**A search among crystals with the rock-salt structure for a given density of states near the Fermi level: progress report**

Using PBE+rVV10L in VASP, we calculate the density of states near the Fermi level of 9 crystals with the rock-salt structure one at a time until we find one at 0.306 states/eV per atom, within 0.020 states/eV per atom. The table below lists the volume per atom of each candidate, taken from earlier calculations.

```json
[
  {"candidate": "SnP", "volume per atom (Å³)": 21.556},
  {"candidate": "ScN", "volume per atom (Å³)": 11.438},
  {"candidate": "TiN", "volume per atom (Å³)": 9.522},
  {"candidate": "InAs", "volume per atom (Å³)": 23.406},
  {"candidate": "HfN", "volume per atom (Å³)": 11.585},
  {"candidate": "ZrN", "volume per atom (Å³)": 12.058},
  {"candidate": "InN", "volume per atom (Å³)": 12.911},
  {"candidate": "CdTe", "volume per atom (Å³)": 28.193},
  {"candidate": "SnSb", "volume per atom (Å³)": 29.127}
]
```

A useful guide comes from earlier results for crystals with the rock-salt structure: where the volume per atom is larger, the density of states near the Fermi level is mostly higher as well. Our first calculation was for InAs. Its density of states near the Fermi level is 0.591 states/eV per atom. The target lies lower, so we went to a crystal with a smaller volume per atom: ZrN, at 12.058 Å³, which gives 0.335 states/eV per atom. A linear estimate from the two most recent results gives a volume per atom of about 10.772 Å³. The nearest remaining crystal is ScN, with 11.438 Å³, and it gives 0.024 states/eV per atom. Too low. We therefore moved to a larger volume per atom and took HfN, with 11.585 Å³. It yields 0.308 states/eV per atom. With this value inside the tolerance, the search is complete and this crystal is the answer.